Among 14 crystals that contain tantalum, we search for one with a bulk modulus of 153.7 GPa within 5.0 GPa, calculating each candidate separately with PET-MAD-S 1.6 in UPET. Earlier calculations give the following values of mean nearest-neighbour distance for the candidates.

<table>
<tr><th>candidate</th><th>structure</th><th>mean nearest-neighbour distance (Å)</th></tr>
<tr><td>HfTiTa2N4</td><td>Pmm2</td><td>2.183</td></tr>
<tr><td>TaNbAs2</td><td>Imm2</td><td>2.618</td></tr>
<tr><td>TaPdGe</td><td>P4/nmm</td><td>2.594</td></tr>
<tr><td>Ta2NbAl12W</td><td>Pmmm</td><td>2.699</td></tr>
<tr><td>Ta2NbN3</td><td>Imm2</td><td>2.212</td></tr>
<tr><td>TaW3C2N2</td><td>Cm</td><td>2.188</td></tr>
<tr><td>Hf2TaC3</td><td>Immm</td><td>2.265</td></tr>
<tr><td>Ta2AsP</td><td>P-6m2</td><td>2.553</td></tr>
<tr><td>Ta5NbV2C8</td><td>P2/m</td><td>2.181</td></tr>
<tr><td>TaNbPd2</td><td>Pccm</td><td>2.698</td></tr>
<tr><td>Ta2WMoCN</td><td>Pm</td><td>2.132</td></tr>
<tr><td>TaNbN</td><td>P1</td><td>2.153</td></tr>
<tr><td>Ta4NbC5</td><td>P-6m2</td><td>2.268</td></tr>
<tr><td>Ta4NbN5</td><td>P-6m2</td><td>2.216</td></tr>
</table>

Among crystals that contain tantalum, a larger mean nearest-neighbour distance has mostly come with a lower bulk modulus in earlier results. The search used this to decide which candidate to try.

The first candidate is Hf2TaC3, and its bulk modulus comes out as 235.2 GPa. The value lies above the target. The next candidate, TaPdGe, has a larger mean nearest-neighbour distance of 2.594 Å and gives 153.3 GPa. The result matches the target of 153.7 GPa within the tolerance, so this crystal is the one sought.